**Which of the crystals of the Cu3Au type has the wanted Young's modulus**

I want to find which of 12 crystals of the Cu3Au type has a Young's modulus of 255.09 GPa, within 9.00 GPa. I calculate the Young's modulus one candidate at a time with WC in SIESTA. Earlier calculations give the following volume per atom for the candidates:

```
candidate  volume per atom (Å³)
ZnAg3                     16.09
Ni3Pd                     11.57
Ag3Sn                     18.48
Pt3Ru                     14.68
CuAg3                     15.58
FeAu3                     16.20
PdPt3                     14.94
VZn3                      13.19
Pd3Ru                     14.30
Pd3Pt                     14.72
Li3Cu                     14.65
NiAu3                     15.54
```

The choice is guided by earlier results for crystals of the Cu3Au type, where a larger volume per atom has mostly come with a lower Young's modulus.

My first calculation is for Li3Cu. The result is 34.12 GPa. To bring the value up I go to a smaller volume per atom: Ni3Pd at 11.57 Å³ gives 250.79 GPa. So this is the one, found after two runs.